The question is at what share of Zn replaced by Mg the density of Zn3CdTe2Se2 (Cmm2) equals 4.168 g/cm³, give or take 0.080 g/cm³. Each run is a PBE calculation in VASP 6.6.1. Calculations can be done at 0, 33.3, 66.7 and 100 % and at no other setting.

The first run, at 100 %, gives 3.998 g/cm³.
We started at the end of the range, and the result came out too low. That leaves settings on one side only. Next is 33.3 %, which gives 4.870 g/cm³.
With 33.3 % and 100 % on opposite sides of the target, the next run is at 66.7 %, which gives 4.420 g/cm³.
This search comes up empty. The results for 66.7 % and 100 %, which are next to each other, bracket 4.168 g/cm³, but neither is within the tolerance. 100 % gets closest, at 3.998 g/cm³. A straight line between them crosses the target at roughly 87 %.

The table below lists every run so far, earliest first.

```
share replaced (%)  density (g/cm³)
100                           3.998
33.3                          4.870
66.7                          4.420
```